## Finding the pressure that gives Ga2O3 (C2/m) the wanted minimum direct gap

The question for this entry: at which pressure does the minimum direct gap of Ga2O3 (C2/m) reach 2.068 eV, within 0.010 eV? We answer it with PBE calculations in VASP 6.6.1. Runs are possible only at 0, 1.5, 3 and 6 GPa.

At 0 GPa the result is 1.988 eV. With the first run at an end of the range and its value too low, there is just one side left to search. Next in line is 1.5 GPa, giving 2.062 eV. That is within the tolerance, so the search ends here.